The minimum optical phonon frequency of crystals that contain silicon and the search for a match

Can one of 11 crystals that contain silicon reach a minimum optical phonon frequency of 12.93 cm⁻¹? A match within 3.00 cm⁻¹ counts. We test candidates one after another with PBEsol, run in the unnamed plane-wave code. Earlier calculations supply one number per candidate: its volume per atom. The table gives these numbers.

```
candidate	volume per atom (Å³)
SiSnPb8 (Cm)	38.053
Si5Sn (P3m1)	22.171
Si2Ge2SnC (I-4m2)	18.808
Si2GeO6 (C2)	13.043
HfTi2WSi4 (Pm)	14.797
MgCdSi2P4 (I-4)	20.808
NbMoSiC (P3m1)	12.951
HfPtRuSi2 (I-4m2)	15.221
ZrTaCo4Si4 (Cmmm)	12.752
TiNbSiGe (Cmm2)	15.474
V3WSi2C2 (P3m1)	11.467
```

Earlier results for crystals that contain silicon show a pattern. Those with a larger volume per atom mostly have a lower minimum optical phonon frequency. This guides the choice of the next candidate. For HfTi2WSi4, the first candidate, the minimum optical phonon frequency is 113.71 cm⁻¹. Too high. SiSnPb8 has a larger volume per atom, namely 38.053 Å³, so it comes next. It gives 12.84 cm⁻¹. That is close enough to 12.93 cm⁻¹. The search among the crystals ends here.